## Search over strain along [001] under uniaxial stress for a chosen volume per atom in BaO2 (I4/mmm)

At which strain along [001] under uniaxial stress does the volume per atom of BaO2 (I4/mmm) come to 17.344 Å³, within 0.009 Å³? Calculations with MACE-MPA-0 in MACE are used to answer this. Calculations are available only at the following settings: -0.75, 0, +0.75 and +1.5 %.

A first calculation at 0 % gives 17.407 Å³. The next run uses −0.75 % and gives 17.347 Å³. This choice follows from the value so far being too high, since stretching a crystal usually gives it more volume. This value is acceptable, being within the tolerance, and the search concludes with two runs in all.